Finding the strain along [001] under uniaxial stress at which WB (Cmcm) reaches a target density

We look for the strain along [001] under uniaxial stress at which WB (Cmcm) has a density of 15.436 g/cm³. A difference of 0.008 g/cm³ is allowed. The runs use MACE-MPA-0 in MACE 0.3.16. The choice is limited to -1.5, -0.75, 0, +0.75 and +1.5 %. A run at a setting in between is not possible.

The first setting is 0 %. It gives 15.479 g/cm³. With the value too high, and knowing that stretching a crystal usually lowers its density, we choose +0.75 %. This run gives 15.437 g/cm³. That is within the tolerance, so the search stops here.